## Finding the biaxial strain in the (010) plane that sets the minimum direct gap of Si3GeO8 (C2/m)

Here the biaxial strain in the (010) plane is varied until the minimum direct gap of Si3GeO8 (C2/m) lies within 0.02 eV of 4.62 eV. Every run uses r2SCAN and the program GPAW 26.7.0. The calculations can be carried out only at the following settings: -1, 0, +1 and +2 %.

The first run, at 0 %, gives 4.83 eV. Too high so far. To learn which way the value moves, we add a run at −1 %, which yields 4.95 eV. A straight line through the last two runs reaches the target at about +1.7 %. The nearest available setting is +2 %, which gives 4.61 eV. This lies within the tolerance, so we are finished after three runs.

The table that follows lists each run in turn, in the order in which it was made.

| strain (%) | minimum direct gap (eV) |
|---|---|
| 0 | 4.83 |
| −1 | 4.95 |
| 2 | 4.61 |